Target band gap: candidates from crystals of space group Cm

The question is which of 14 crystals of space group Cm has a band gap of 3.596 eV, to within 0.200 eV. The band gap is calculated for one candidate at a time with HSEsol in VASP. These runs used structures relaxed previously with LDA.

The mean atomic mass of every candidate is already known and is listed below.

```
candidate,mean atomic mass (u)
Sc4ZrHfSi2O14,33.17
Cd4TeSe3,101.77
MnHg2Te3,139.82
Zn5CdTeSe3S2,72.33
Mg2ZnHg3Te6,123.45
Si2Ge9Sn,69.05
MgZn2S3,41.87
ZnCd2Hg3Te6,138.13
Y4ZrHfSi2O14,41.16
Zn5CdSe3S3,64.37
ZrHfIn4Si2O14,45.87
SiGe2Sn,73.01
BaSrTi2O6,41.67
Zn4TeSe3,78.25
```

The choice is steered by earlier results for crystals of space group Cm, in which mean atomic mass and band gap mostly move in opposite directions, a higher mean atomic mass going with a smaller band gap.

The first candidate is ZnCd2Hg3Te6, and its band gap comes out as 0.763 eV. Since that is too low, Zn4TeSe3 is run next for its lower mean atomic mass (78.25 u). It gives 1.980 eV. As the result is below the target, the next candidate should have a lower mean atomic mass. MgZn2S3, at 41.87 u, comes out at 3.654 eV. This crystal meets the target of 3.596 eV, so no further candidates need checking.